**Selection from crystals of space group C2 by band gap**

To find which of 10 crystals of space group C2 reaches a band gap of 2.6 eV within 0.2 eV, the band gap is calculated for one candidate after another with SCAN in VASP. Geometries were taken from a prior relaxation with r2SCAN. The following table gives the known mean atomic mass of every candidate.

| candidate | mean atomic mass (u) |
|---|---|
| Si3SnO8 | 27.6 |
| Zr2Ti2Pt3Si5 | 83.7 |
| SiGeO4 | 27.5 |
| LuScTi2O7 | 38.9 |
| AuPdSn4Bi4 | 161.4 |
| Ga2In3P5 | 63.9 |
| Al3Ga3In2As8 | 69.9 |
| ZrHfTi2Nb2N6 | 52.9 |
| Na3LiNb4O12 | 32.0 |
| HfTaN2 | 96.9 |

Trend from earlier results, limited to crystals of space group C2: higher mean atomic mass, mostly smaller band gap. Candidates are picked accordingly. The first candidate is AuPdSn4Bi4, with a calculated band gap of 0.0 eV. To bring the value up, HfTaN2 is taken next, with a lower mean atomic mass of 96.9 u. It gives 0.0 eV. Too low. The next choice is ZrHfTi2Nb2N6, whose mean atomic mass is lower at 52.9 u. It yields 0.0 eV. Since the value is below the target, a candidate with a lower mean atomic mass follows: SiGeO4, at 27.5 u. Result: 5.0 eV. A linear estimate from the last two results gives a mean atomic mass of about 39.7 u. The closest remaining candidate is LuScTi2O7 (38.9 u), which yields 4.2 eV. The search stops here with no match. For the mean atomic mass, the results so far and the search rule give a range of 38.9 u to 52.9 u, which contains no untried candidate. In total, five runs were made, and the closest was LuScTi2O7 with 4.2 eV.